**Search over biaxial strain in the (0001) plane for a target in-plane stress of KPd2O3 (R-3m)**

For KPd2O3 (R-3m), the question was at which biaxial strain in the (0001) plane its in-plane stress would equal 0.81 GPa, within 0.20 GPa. It was answered with PET-OMat-S calculations run in UPET. Runs were possible only at -1, -0.5, +0.5 and +1 %.

The first calculation was done at +1 % and gave 1.51 GPa. The last value was too high. The next setting, -0.5 %, was taken from the side indicated by the fact that more stretching needs more tensile stress, and the run gave -0.77 GPa.

A straight line through the last two runs reached the target at about +0.54 %. The nearest available setting was +0.5 %, which gave 0.76 GPa. Since this lay within the tolerance, the search was complete.